# Finding the pressure that gives ZnSe (wurtzite) a target lattice parameter c

The goal is a lattice parameter c of 6.5130 Å, within 0.0030 Å, for ZnSe (wurtzite), and the setting we vary is the pressure. All runs use Stillinger-Weber in LAMMPS. Only the settings 0, 0.5, 1 and 2 GPa are available for runs, so the search is limited to these.

The first run, at 0 GPa, gives 6.5462 Å. Our current value is too high. Physics points the way here: pressure usually shortens the lattice parameters. Following that, we moved to 0.5 GPa and obtained 6.5288 Å.

Drawing a straight line through the last two results puts the target near 0.95 GPa, so we run at 1 GPa, the closest setting available, and get 6.5119 Å. This lies within the tolerance of the target, so the search ends here, after three runs.